The strain along [001] under uniaxial stress at which the density of ZrHf3O8 (P-42m) reaches 9.74 g/cm³, within 0.02 g/cm³, was determined by calculations with PBEsol in ABINIT 10.8.3. The settings at which runs are possible are limited to -2, -1, 0, +1 and +2 %.

The search was started at 0 %, where 9.59 g/cm³ was obtained.

So far the value is too low. The next setting, -2 %, was picked on the side indicated by the fact that stretching a crystal usually lowers its density, and it gave 9.74 g/cm³.

With this result the target of 9.74 g/cm³ is reached within the tolerance, and the search was ended after two runs.